## Screening crystals that contain zirconium for a given density

Among 14 crystals that contain zirconium, one is sought whose density equals 2.97 g/cm³ to within 0.20 g/cm³. Calculations with RPBE in SIESTA are made for a single candidate at a time. The table below lists the known mean atomic mass of each candidate.

```json
[
  {"candidate": "ZrHfCo4Si4", "structure": "Cmmm", "mean atomic mass (u)": 61.78},
  {"candidate": "ZrHfPb2O6", "structure": "P4mm", "mean atomic mass (u)": 78.01},
  {"candidate": "ZrCrF6", "structure": "Fm-3m", "mean atomic mass (u)": 32.15},
  {"candidate": "ZrRuPb2O6", "structure": "P4mm", "mean atomic mass (u)": 70.27},
  {"candidate": "ZrC", "structure": "NiAs type", "mean atomic mass (u)": 51.62},
  {"candidate": "Ba2ZrHfO6", "structure": "I4/m", "mean atomic mass (u)": 64.04},
  {"candidate": "ZrVSiGe", "structure": "Pm", "mean atomic mass (u)": 60.72},
  {"candidate": "ZrW2Mo", "structure": "P2/m", "mean atomic mass (u)": 138.71},
  {"candidate": "ZrHfO4", "structure": "Pc", "mean atomic mass (u)": 55.62},
  {"candidate": "ZrNiGe2", "structure": "Pmn2_1", "mean atomic mass (u)": 73.79},
  {"candidate": "ZrNbCl6", "structure": "Fm-3m", "mean atomic mass (u)": 49.60},
  {"candidate": "ZrWO4F2", "structure": "Pmmm", "mean atomic mass (u)": 47.13},
  {"candidate": "ZrHfAsC", "structure": "P3m1", "mean atomic mass (u)": 89.16},
  {"candidate": "ZrTiSiGe", "structure": "Pm", "mean atomic mass (u)": 59.95}
]
```

Previous results show a tendency, within crystals that contain zirconium, for a higher mean atomic mass to go with a higher density. This informs the order in which candidates are examined.

The first candidate is ZrVSiGe, whose density comes out at 6.02 g/cm³. Since the result is above the target, ZrCrF6 is chosen next for its lower mean atomic mass of 32.15 u. Its result is 2.95 g/cm³. That matches the target of 2.97 g/cm³ to within tolerance, so this crystal is the one sought, found after two runs.